For Ni2SiGe (Pmn2_1), the volume per atom depends on the biaxial strain in the (010) plane. Using PBEsol in VASP, we search for the biaxial strain in the (010) plane that gives 12.251 Å³, within 0.020 Å³. Consider only -2, -1, 0, +1 and +2 %, since runs at any other setting are not possible here.

A first calculation at +2 % gives 12.741 Å³. With the value too high, the next setting is chosen on the side indicated by the fact that stretching a crystal usually gives it more volume. This is +1 %, and the result is 12.606 Å³. From the last two runs, a linear estimate gives −1.6 %. The run at the nearest setting, −2 %, yields 12.261 Å³. This lies within the tolerance, and the search ends.

All runs are tabulated below in the order performed.

| strain (%) | volume per atom (Å³) |
|---|---|
| 2 | 12.741 |
| 1 | 12.606 |
| −2 | 12.261 |